The pressure at which the band gap of GaAl3N4 (P-43m) comes to 4.685 eV, within 0.005 eV, is sought. Calculations were performed with HSE06 in VASP. All calculations were performed on structures previously relaxed with r2SCAN. No settings other than 0, 5, 10 and 20 GPa were considered in the calculations.

A first run is made at 0 GPa. It gives 4.655 eV. A value that was too low was obtained in the first run, which used one of the two extreme settings. The remaining candidates all lay on one side, and 5 GPa was taken next. The result was 4.683 eV. The target 4.685 eV is thereby reached within the tolerance, and no further runs were made.